We want to find the biaxial strain in the (111) plane that brings the mean nearest-neighbour distance of YB6 (Pm-3m) to 1.8225 Å, give or take 0.0005 Å, using CHGNet 0.3.0 in the chgnet package. Runs can be done at 0, +0.75, +1.5 and +2.25 %, but not at any setting in between or beyond.

The first run, at 0 %, gives 1.8308 Å. The value from the first run, taken at one end of the settings, is too high. Settings on one side are all that is left to try. Next comes +0.75 %, giving 1.8226 Å. This lies within the tolerance, and we stop here after two runs.